Target effective electron mass within crystals of three elements

Using GLLB-SC in GPAW, candidates from 13 crystals of three elements are calculated one after another until one has an effective electron mass of 0.18 mₑ, within 0.04 mₑ. Structures were relaxed beforehand with PBEsol.

The table lists the band gap of every candidate, taken from earlier calculations.

```
candidate,band gap (eV)
Zr3HfO8 (I-42m),7.306
Ga2AsP (P3m1),1.594
ScBO3 (R-3c),7.851
TaAgO3 (cubic perovskite),3.487
AgHS (Pmc2_1),2.124
BaClF (P4/nmm),9.389
BaCdF4 (R-3m),7.612
MgZnSe2 (P6_3mc),2.942
ZnCd2F6 (Immm),6.205
ScCuS2 (P3m1),2.058
Li8SnO6 (R-3),7.135
SrCdF4 (P4/nmm),7.273
GaAlSb2 (R3m),0.687
```

Among crystals of three elements, a larger band gap has mostly gone with a larger effective electron mass in earlier results, and the choice follows this. SrCdF4 is run first and yields 0.75 mₑ. Too high. Next comes MgZnSe2, with a smaller band gap of 2.942 eV, giving 0.16 mₑ. This is the crystal the search was for, and no further candidate is checked.